**Selection of a candidate from crystals of three elements on the basis of minimum direct gap**

The aim of this search is to identify, among 10 crystals of three elements, one whose minimum direct gap equals 0.94 eV to within 0.10 eV. Each candidate was calculated individually with VASP at the LAK level. Structural relaxation had been carried out with LDA before the present calculations. The table below lists the candidates together with their mean atomic mass, which is known in advance.

| candidate | structure | mean atomic mass (u) |
|---|---|---|
| AlGa3Sb4 | R3m | 90.40 |
| GaInAs2 | R3m | 83.60 |
| Li7TaO6 | R3 | 23.25 |
| LuYN2 | P4/mmm | 72.97 |
| W3MoO12 | P4/mmm | 52.47 |
| MgZn2O3 | Cmc2_1 | 33.84 |
| ScTaO4 | P-4m2 | 48.32 |
| Cs2GeCl6 | Fm-3m | 61.24 |
| HfSnO4 | Cmmm | 60.20 |
| PbGeO3 | Cm | 65.57 |

Among crystals of three elements, a higher mean atomic mass has in earlier results mostly gone with a smaller minimum direct gap. The selection of candidates was guided accordingly.

For GaInAs2, taken first, the result is 0.66 eV. Being below the target, this result points to a lower mean atomic mass. LuYN2, with 72.97 u, was therefore calculated next and gives 0.73 eV. From the last two results, a linear estimate gives a mean atomic mass of approximately 41.08 u. Among the candidates not yet calculated, MgZn2O3 (33.84 u) is nearest, and its value is 2.49 eV. A straight line through the last two results puts the target at a mean atomic mass of about 68.30 u. Of the remaining candidates, PbGeO3 comes closest (65.57 u), and it gives 0.92 eV. This is the crystal sought, identified after four runs.